Here we search for the biaxial strain in the (0001) plane at which the volume per atom of Hf2CN4 (P-3m1) equals 12.325 Å³ to within 0.020 Å³, using SCAN+rVV10 in VASP. The workflow supports runs at 0, +1, +2 and +3 % and at no other settings.

The first run, at 0 %, gives 12.005 Å³. With the value too low at this point, the physics helps: stretching a crystal usually gives it more volume. Following that, the next setting is +1 %, which gave 12.162 Å³. Following a straight line through the last two runs, the target falls at about +2.0 %. So the next run is at +2 %, the nearest available setting, giving 12.319 Å³. That is inside the tolerance for a target of 12.325 Å³, so we stop after three runs.